Search among crystals of two elements for a target mean nearest-neighbour distance

This search looked among 10 crystals of two elements for one with a mean nearest-neighbour distance of 2.0441 Å, within 0.0300 Å. Candidates were calculated one after another using TM in VASP 6.6.1.

Known values of mean atomic mass for the candidates are listed below.

| candidate | structure | mean atomic mass (u) |
|---|---|---|
| TeO3 | R-3c | 44 |
| AlCu3 | P4/mmm | 54 |
| MnN | I4/mmm | 34 |
| Al3Mo4 | P6/mmm | 66 |
| Zr5Se4 | I4/m | 86 |
| SnSb | rock salt | 120 |
| Cd7Pd3 | Im-3m | 111 |
| ZnS | P6_3mc | 49 |
| Ta2C | P-31m | 125 |
| TaRu3 | Cu3Au type | 121 |

Candidates were chosen using a trend seen in earlier results for crystals of two elements, where a higher mean atomic mass mostly came with a larger mean nearest-neighbour distance.

TaRu3 was taken as the first candidate. Its mean nearest-neighbour distance was 2.7378 Å. To bring the value down, a lower mean atomic mass was needed. AlCu3, with a mean atomic mass of 54 u, came next and gave 2.5435 Å. Being too high, this pointed to a crystal with a lower mean atomic mass. The choice was MnN, with 34 u, and it gave 2.0530 Å. This crystal satisfied the target within the tolerance, and no further candidates were checked.